So for WMoN2 (Pmma), we're looking for the strain along [010] under uniaxial stress where the density comes out at 12.356 g/cm³, within 0.007 g/cm³. The runs are SevenNet-l3i5, done in SevenNet. We can't pick any setting we like. We can run at 0, +1, +2 and +3 %, and only there.

First run: +2 %. Result: 12.405 g/cm³. So far the value is too high. We know that stretching a crystal usually lowers its density. So the next setting is +3 %. It gives 12.360 g/cm³. That is close enough to 12.356 g/cm³. The search is done after two runs.